On the biaxial strain in the (001) plane at which PbZrO3 (P4mm) attains a set density

Target: a density of 7.85 g/cm³ for PbZrO3 (P4mm), within 0.01 g/cm³, reached by adjusting the biaxial strain in the (001) plane. Each run is a PBEsol calculation in VASP. The available settings are limited to -0.75, 0, +0.75 and +1.5 %.

At 0 %, the first result is 7.98 g/cm³.

The value so far is too high. Since stretching a crystal usually lowers its density, +1.5 % was run next. It gave 7.85 g/cm³.

This result lies within the tolerance, so no further runs are needed. Total: two runs.